Tuning the mean nearest-neighbour distance of ZrV3O8 (C2/m) by strain along [010] under uniaxial stress

Goal: find the strain along [010] under uniaxial stress at which ZrV3O8 (C2/m) has a mean nearest-neighbour distance of 1.9425 Å, within 0.0006 Å. We use PBE calculations in SIESTA 5.4.2. The data set covers -3, -2, -1 and 0 % and no other settings.

The first run, at -1 %, gives 1.9379 Å.

The value so far is too low. Since stretching a crystal usually moves its atoms apart, the next run uses 0 %. It gives 1.9422 Å.

This matches the target of 1.9425 Å within the tolerance. The search stops after two runs.